Identification of a crystal with a specified maximum atomic spin moment among crystals that contain manganese

Among 8 crystals that contain manganese, the one with a maximum atomic spin moment of 2.114 μB, within 0.040 μB, is sought. The maximum atomic spin moment is calculated with LDA in FLEUR for one candidate at a time. The geometries are those obtained from an earlier relaxation with rev-vdW-DF2.

The density of states near the Fermi level of each candidate, known from earlier calculations, is listed below.

```
candidate	DOS within 0.2 eV of the Fermi level (states/eV per atom)
MnSnS3 (R3m)	0.466
Mn2Ge2O5 (P-3m1)	0.469
MnNiTe2 (R3m)	0.504
MnNiS2 (R3m)	0.782
MnNiSe2 (R3m)	0.603
MnSeS (P2/m)	0.644
Mn2SbP2 (P6_3/mmc)	0.758
MnFeSe2 (P-4m2)	1.000
```

In earlier results for crystals that contain manganese, the maximum atomic spin moment is mostly smaller when the density of states near the Fermi level is higher. The selection of candidates is based on this.

As the first candidate, MnSeS is calculated, and its maximum atomic spin moment comes out as 2.561 μB. A higher density of states near the Fermi level is sought in the next candidate because the last result lies above the target. This leads to MnNiS2, with 0.782 states/eV per atom, which gives 1.859 μB. A linear estimate from the last two results places the target near a density of states near the Fermi level of 0.732 states/eV per atom. The closest remaining candidate is Mn2SbP2, at 0.758 states/eV per atom, which yields 1.884 μB. The search was concluded without a match after three runs. Based on the results obtained and the rule used to guide the search, the sought crystal is expected to have a density of states near the Fermi level between 0.644 states/eV per atom and 0.758 states/eV per atom, but none of the untried candidates falls within this range. The closest result was obtained for Mn2SbP2, with 1.884 μB.